The task here is to pick out, from 13 films that contain silicon, one with an ionisation energy of 5.9 eV to within 0.1 eV. The ionisation energy is calculated one crystal after another, using PBEsol in GPAW 26.7.0.

The table lists the band gap of each candidate, known from previous calculations.

```json
[
  {"candidate": "CaAl2Si2(11-20)", "crystal structure": "P-3m1", "film": "4.1 Å", "band gap (eV)": 0.70},
  {"candidate": "SiGe2Br(001)", "crystal structure": "–", "film": "10 Å, H-capped, Br at the surface", "band gap (eV)": 0.64},
  {"candidate": "CdSiCS(11-20)", "crystal structure": "P3m1", "film": "8.3 Å", "band gap (eV)": 0.63},
  {"candidate": "Sc2Si2O7(110)", "crystal structure": "C2/m", "film": "10.1 Å", "band gap (eV)": 4.20},
  {"candidate": "Si5C(100)", "crystal structure": "I-4m2", "film": "3.6 Å, H-capped", "band gap (eV)": 0.83},
  {"candidate": "SiGeO4(010)", "crystal structure": "Pc", "film": "14.1 Å", "band gap (eV)": 2.96},
  {"candidate": "Mg2SiSnN4(100)", "crystal structure": "I-4", "film": "11.8 Å", "band gap (eV)": 0.19},
  {"candidate": "Si3Sn(100)", "crystal structure": "Pmn2_1", "film": "10.1 Å, H-capped", "band gap (eV)": 0.91},
  {"candidate": "Cs2SiF6(110)", "crystal structure": "Fm-3m", "film": "9.4 Å", "band gap (eV)": 6.51},
  {"candidate": "ZrSiO4(110)", "crystal structure": "F-43m", "film": "8.8 Å", "band gap (eV)": 1.11},
  {"candidate": "Si3GeSn2(100)", "crystal structure": "I-4m2", "film": "6.2 Å, H-capped", "band gap (eV)": 0.98},
  {"candidate": "Mg2TiSiO6(100)", "crystal structure": "–", "film": "10 Å, Ti at the surface", "band gap (eV)": 3.05},
  {"candidate": "ZnSiN2(010)", "crystal structure": "Pna2_1", "film": "6.2 Å", "band gap (eV)": 2.41}
]
```

Earlier results for films that contain silicon show that those with a larger band gap mostly have a higher ionisation energy as well. That guides which candidate to try.

First candidate: Cs2SiF6(110). Its ionisation energy comes out at 7.9 eV.

Too high. Going to a smaller band gap, I picked Sc2Si2O7(110) (4.20 eV), which gives 7.2 eV.

The result is above the target, so the next candidate should have a smaller band gap. ZnSiN2(010) has 2.41 eV and comes out at 6.1 eV.

That's too high, so next is a crystal with a smaller band gap: ZrSiO4(110), at 1.11 eV. It gives 5.9 eV.

Done. ZrSiO4(110) comes out at 5.9 eV, within range of 5.9 eV. That took four runs.